### Which strain along [010] under uniaxial stress sets the minimum direct gap of ZnSiN2 (Pna2_1) to a given value

Question: at what strain along [010] under uniaxial stress does the minimum direct gap of ZnSiN2 (Pna2_1) reach 3.337 eV, within 0.010 eV? I answered this with PBE calculations in Quantum ESPRESSO 7.5. The setting can only take the values -1.5, 0, +1.5 and +3 %.

A first run at 0 % yields 3.508 eV. Too high. With a single point the direction is unknown, so a second run at +1.5 %: 3.429 eV. The last two runs, joined by a straight line, reach the target at roughly +3.2 %. At +3 %, the nearest possible setting, the result is 3.343 eV. This meets the target within the tolerance. Total: three runs.